**Picking a crystal by Debye temperature among crystals that contain copper**

The goal is a Debye temperature of 327.02 K, within 2.00 K. There are 8 crystals that contain copper to choose from, and each is calculated with HSEsol in the unnamed code only when needed. The mean atomic mass of each candidate is already known and is listed below:

| candidate | structure | mean atomic mass (u) |
|---|---|---|
| Ga2Cu2SeS3 | C2 | 55.2 |
| Ga2Cu2Se3S | C2 | 66.9 |
| InCuSn | half-Heusler | 99.0 |
| ZnGa2CdCu2S6 | P1 | 53.1 |
| CuPd2Sn | P4/mmm | 98.8 |
| MgScCu2 | Heusler | 49.1 |
| ZnGaCuS3 | Cm | 49.1 |
| GaCuSeS | Cc | 61.1 |

Earlier results for crystals that contain copper show that those with a higher mean atomic mass mostly have a lower Debye temperature, and this guides the choice. As a first candidate, MgScCu2 gives 363.39 K. The result is too high, so the search moves to a higher mean atomic mass. For Ga2Cu2Se3S, with 66.9 u, the value is 306.72 K. A straight line through the last two results puts the target at a mean atomic mass of about 60.5 u. Among the candidates left, GaCuSeS comes nearest (61.1 u), and it gives 326.62 K. Here the search ends, since this is the crystal we wanted.